Matching a target density of states near the Fermi level in NbWCN (P3m1) by varying the thickness of a film with (11-20) faces

The task is set for NbWCN (P3m1). At which thickness of a film with (11-20) faces does its density of states near the Fermi level come to 0.805 states/eV per atom, within 0.010 states/eV per atom? Calculations with LDA in SIESTA are used to answer this. For the structures, an earlier relaxation with r2SCAN was used. Runs are possible only at 4.4, 5.8, 7.3 and 8.7 Å.

At 7.3 Å, a first value of 0.571 states/eV per atom is obtained. The value is too low. Which way to go cannot be told from one run. A second run at 5.8 Å gives 0.632 states/eV per atom. The step went the right way. It fell short, so 4.4 Å is taken next. It gives 0.803 states/eV per atom. This is within the tolerance, and the search ends.